We ask at which pressure the mean nearest-neighbour distance of MgNi3O4 (Pm-3m) reaches 2.095 Å, within 0.001 Å, and answer this with rigid-ion Morse calculations in LAMMPS. Runs are available at 0, 1.5, 3 and 6 GPa and at no other settings.

A first run at 0 GPa returns 2.101 Å.
The value so far is too high. Since pressure usually brings the atoms closer together, the next run moved to 3 GPa, which gave 2.090 Å.
From a straight line through the last pair of results, the target should be reached near 1.6 GPa. The nearest setting available to us is 1.5 GPa, and it yields 2.095 Å.
This is close enough to 2.095 Å to satisfy the tolerance, and the search stops at this point.